Which of 9 crystals of space group P-3m1 has a volume per atom of 23.8 Å³, within 0.6 Å³? Each candidate is calculated in turn. The calculations use r2SCAN in the unnamed code. Each candidate's mean atomic mass is given in the following table.

```
candidate	mean atomic mass (u)
Ge3TeS2	68
Hf2TiCN2	74
LaSc2N3	45
Pb3TeS2	136
Sr3Zr2NbO9	45
Sn3TeS2	91
CaCu2Te2	84
HfTi2C3	52
SiCO4	17
```

The candidates are crystals of space group P-3m1. For such crystals of space group P-3m1, earlier results link a higher mean atomic mass with a larger volume per atom in most cases. The choice relies on this link.

The search starts with Ge3TeS2. The result is 21.9 Å³. Too low. The next pick is CaCu2Te2, whose mean atomic mass is higher, at 84 u. The result is 23.8 Å³. This crystal is the one sought. The search ends.